# Finding a crystal with the right maximum zone-centre phonon frequency without LO shift among crystals of space group Pm

Which of 11 crystals of space group Pm has a maximum zone-centre phonon frequency without LO shift of 464 cm⁻¹, within 10 cm⁻¹? We calculate the maximum zone-centre phonon frequency without LO shift with PET-OMat-S in UPET 0.3.1, one candidate at a time. Each candidate's mean atomic mass is known in advance and appears in the table.

```
candidate	mean atomic mass (u)
Hf2NiPtSi4	90.39
HfV3Si4	55.46
ScCo3Rh3P4	59.49
GaIn5P6	69.14
CoPd3Pt2Si3	94.73
ZrHfTi2Si4	59.72
AlGa5N6	38.30
Hf2Ti2VSi3	73.49
CoRu3Si3Ge	64.88
Ni2PdPtSi2Ge2	77.54
Si4GeSn2C	54.30
```

Earlier results tell us something helpful about crystals of space group Pm: those with a higher mean atomic mass mostly have a lower maximum zone-centre phonon frequency without LO shift. We let this guide the search.

The first candidate is CoRu3Si3Ge, and its maximum zone-centre phonon frequency without LO shift comes out as 428 cm⁻¹. Too low. The next candidate should have a lower mean atomic mass, so we take ZrHfTi2Si4, at 59.72 u, and get 414 cm⁻¹. For ZrHfTi2Si4 the value went the wrong way, which the rule of thumb did not predict. This shows the mean atomic mass is only part of the story, and the search continues. Since the value falls short, we look for a lower mean atomic mass. Si4GeSn2C has 54.30 u, and its result is 617 cm⁻¹. A linear estimate from the last two results suggests a mean atomic mass of about 58.39 u. Among the crystals still left, ScCo3Rh3P4 is nearest, at 59.49 u. Its result is 469 cm⁻¹. This is within the tolerance of the target, so this crystal is the one we were looking for.